# Searching crystals that contain aluminium for a given volume per atom

Which of 13 crystals that contain aluminium has a volume per atom of 18.46 Å³, within 0.50 Å³? The volume per atom is calculated with PBE in VASP, one candidate at a time.

The following table gives the known mean atomic mass for each candidate.

```
candidate          mean atomic mass (u)
Sc4Al (P6_3/mmc)                  41.36
LaAlH6 (R-3m)                     21.49
Al4P (Im-3m)                      27.78
Zr2AlN3 (P6_3mc)                  41.91
TiAl2N3 (P3m1)                    23.98
Al5N (F-43m)                      24.82
Al6O (P312)                       25.41
AlGa2As3 (P6/mmm)                 65.20
AlClF2 (P6/mmm)                   25.11
Er2AlAs3 (P-4m2)                  97.71
ScAl2As3 (P-4m2)                  53.95
Al6W (Amm2)                       49.39
ScAl2N3 (P-3m1)                   23.49
```

In crystals that contain aluminium, as earlier results show, the volume per atom is mostly larger where the mean atomic mass is higher. This points to which candidate to take.

First, Al4P is calculated. The result is 19.35 Å³. The result is above the target. We therefore turn to a crystal with a lower mean atomic mass, namely TiAl2N3 (23.98 u), and obtain 11.21 Å³. Since the value is too low, we choose Al6O, whose mean atomic mass is higher, at 25.41 u. Its result is 21.23 Å³. The value exceeds the target, which points to a crystal with a lower mean atomic mass. Al5N has 24.82 u, and its calculation gives 16.25 Å³. Too low. A higher mean atomic mass should help, so the next candidate is AlClF2, with a mean atomic mass of 25.11 u. It gives 18.47 Å³. This is the crystal we were looking for, so the search ends here.